For ZrS2 (CdI2 type), the biaxial strain in the (0001) plane is varied until the calculated band gap equals 1.26 eV within 0.01 eV. All runs use TASK in GPAW 26.7.0. Prior to these calculations, all structures were relaxed with PBE+D3(BJ). Calculations are available only at the following settings: -1.5, -1, -0.5 and 0 %.

The starting point is 0 %. The result there is 1.37 eV. The opening run was placed at the end of the range and returned a value above the target. This leaves candidate settings on one side only. The run at -1 % follows and yields 1.30 eV. Drawing a straight line through the two most recent results gives an estimate of about -1.57 %. At -1.5 %, the nearest setting available, the value is 1.26 eV. This meets the tolerance, and the search is complete after three runs.

All runs discussed in the preceding text are summarized in the table below, in order of execution.

\begin{tabular}{lr}
\hline
strain (\%) & band gap (eV) \\
\hline
0 & 1.37 \\
-1 & 1.30 \\
-1.5 & 1.26 \\
\hline
\end{tabular}